Which of these 10 crystals of space group P3m1 has a band gap of 1.19 eV, within 0.04 eV? To find out, we calculate the band gap candidate by candidate, with LDA in GPAW. All structures had first been relaxed with HSE06, and the calculations were then done on those structures.

The following table shows the mean atomic mass for all candidates, taken as known.

```json
[
  {"candidate": "ZnSnPbSe3", "mean atomic mass (u)": 105},
  {"candidate": "Mg5HgSe2S4", "mean atomic mass (u)": 51},
  {"candidate": "AlBPN", "mean atomic mass (u)": 21},
  {"candidate": "GaAlAs2", "mean atomic mass (u)": 62},
  {"candidate": "ZnHgPbSe3", "mean atomic mass (u)": 118},
  {"candidate": "AlB2SbAs2", "mean atomic mass (u)": 53},
  {"candidate": "GaAlP2", "mean atomic mass (u)": 40},
  {"candidate": "B2SbAs", "mean atomic mass (u)": 55},
  {"candidate": "SiC", "mean atomic mass (u)": 20},
  {"candidate": "Zn2BeTeSe2", "mean atomic mass (u)": 71}
]
```

Earlier results for crystals of space group P3m1 show that those with a higher mean atomic mass mostly have a smaller band gap. We use this to guide the choice of candidates.

The first candidate is ZnSnPbSe3, and its band gap comes out as 0.58 eV. We are below the target, and a crystal with a lower mean atomic mass comes next: GaAlAs2, at 62 u. Its result is 0.72 eV. This is too low, so we turn to a crystal with a lower mean atomic mass: GaAlP2, whose mean atomic mass is 40 u. It gives 1.46 eV. From a linear estimate based on the last two runs, the target should lie at a mean atomic mass near 48 u. The closest candidate left is Mg5HgSe2S4, with 51 u. Its result is 1.16 eV. The result lies within the tolerance, which makes this the crystal sought. No further candidates need to be checked.